### Searching crystals of space group P-6m2 that contain tin for a target density

We want to find, among 10 crystals of space group P-6m2 that contain tin, one with a density of 2.5 g/cm³ give or take 0.2 g/cm³. Each candidate is calculated in turn using SIESTA with vdW-DF-cx.

The table below lists the mean atomic mass of each candidate, which is already known.

```
candidate	mean atomic mass (u)
WSnTe4	135.5
ZnSnN2	53.0
WSnSe4	103.1
Pd2SnBi	135.1
WSnSe2S2	87.4
Cu2SnSb	91.9
WSnS4	71.8
MoSnSe4	88.4
Mg7Sn	36.1
ZnSnS2	62.1
```

For crystals of space group P-6m2 that contain tin, earlier calculations suggest that mean atomic mass and density tend to rise together. The choice of the next candidate follows this trend.

1. To begin, we calculate WSnSe4 and obtain 7.5 g/cm³.
2. The result is above the target. Next is Mg7Sn, whose mean atomic mass is lower at 36.1 u, and it comes out at 2.6 g/cm³.

The result lies within the tolerance, which makes this crystal the answer.